**Finding a crystal with a set degree of spin polarisation near the Fermi level among crystals that contain ruthenium**

The question was which of 11 crystals that contain ruthenium has a degree of spin polarisation near the Fermi level of 20 %, within 3 %. We calculated the degree of spin polarisation near the Fermi level for one candidate at a time with r2SCAN+rVV10 in VASP 6.6.1. All calculations started from structures that had been relaxed with PBEsol. The table below gives the known mean atomic mass of each candidate.

| candidate | structure | mean atomic mass (u) |
|---|---|---|
| GdRu2Si2 | I4/mmm | 83.11 |
| Sr2NbRuO6 | C2/m | 46.52 |
| Co3Ni2IrRu2 | Pmmm | 86.07 |
| Co2Cu2Ru | I4/mmm | 69.21 |
| Co2Ir2Ru | I4/mmm | 120.68 |
| Ni2CuRu | R3m | 70.50 |
| Co3RuSi3Ge | R3 | 54.34 |
| RuWO5 | I4mm | 52.13 |
| CoCuPtRu | P4mm | 104.66 |
| SrRu2PbO6 | I-42m | 59.30 |
| GdRu2Ge2 | I4/mmm | 100.93 |

Earlier results had shown that, for crystals that contain ruthenium, the mean atomic mass and degree of spin polarisation near the Fermi level mostly move in opposite directions, a higher mean atomic mass going with a lower degree of spin polarisation near the Fermi level. This informed the choice.

1. For RuWO5, the first candidate, the result was 40 %.
2. Too high. The next candidate, Co2Cu2Ru, had a higher mean atomic mass of 69.21 u and came out at 32 %.
3. From a linear estimate through the last two results, the target lay near a mean atomic mass of 94.83 u. Of the candidates left, GdRu2Ge2 came closest with 100.93 u. It gave 5 %.
4. A linear estimate gave about 83.31 u for the mean atomic mass. The closest candidate left was GdRu2Si2, with 83.11 u, and it came out at 10 %.
5. The value was below the target. We moved to a lower mean atomic mass and took Ni2CuRu (70.50 u), which gave 21 %.

Ni2CuRu gave 21 %, which met the target. That was five runs in total.